### Finding the biaxial strain in the (0001) plane that gives LiNbO2 (P6_3/mmc) a chosen mean nearest-neighbour distance

My aim was to find the biaxial strain in the (0001) plane for which the mean nearest-neighbour distance of LiNbO2 (P6_3/mmc) comes to 2.1453 Å with an accuracy of 0.0009 Å. I did this with PBE in VASP. Only -0.5, 0, +0.5 and +1 % could be used as settings in my runs.

The first calculation was at 0 %, and the result was 2.1336 Å.

Because stretching a crystal usually moves its atoms apart, and my value was too low, I tried +1 % next and obtained 2.1456 Å.

That is close enough to the target of 2.1453 Å, and the search ended after two runs.